Screening crystals that contain niobium by volume per atom

This search covers 9 crystals that contain niobium. The goal is a volume per atom of 17.845 Å³, within 0.500 Å³. Each candidate is calculated in turn with PET-MAD-S 1.6 in UPET.

The mean atomic masses of all candidates are known in advance. They are shown below.

```
candidate           mean atomic mass (u)
NbVSi2 (Immm)                      50.00
ZrHf3Nb4N8 (P-6m2)                 69.40
TaNbTl6Se8 (P-43m)                133.24
Ba2ZrNbO6 (P4/mmm)                 55.48
NbW2Ge6 (C222)                     99.60
NbSi3C4 (R3m)                      28.15
NbBi (I4_1md)                     150.94
YNbSeN2 (P-6m2)                    57.76
Ti3NbO8 (C2/m)                     30.37
```

For crystals that contain niobium, earlier data link mean atomic mass and volume per atom. A higher mean atomic mass mostly comes with a larger volume per atom. The search follows this link.

First, Ti3NbO8 is calculated. It gives 10.784 Å³. This lies below the target. Next is ZrHf3Nb4N8, whose mean atomic mass is higher, at 69.40 u. Its result is 11.125 Å³. The result is below the target. The next candidate should have a higher mean atomic mass. That is NbW2Ge6, at 99.60 u, which gives 15.309 Å³. The value falls short of the target. The search moves to a higher mean atomic mass. TaNbTl6Se8 has 133.24 u and gives 31.657 Å³. The search stops with no crystal found. To fit, a crystal would need a mean atomic mass of at least 99.60 u and at most 133.24 u. This follows from the results of four runs and from the rule used to pick candidates. No remaining candidate has such a mean atomic mass. The nearest value came from NbW2Ge6, which has 15.309 Å³.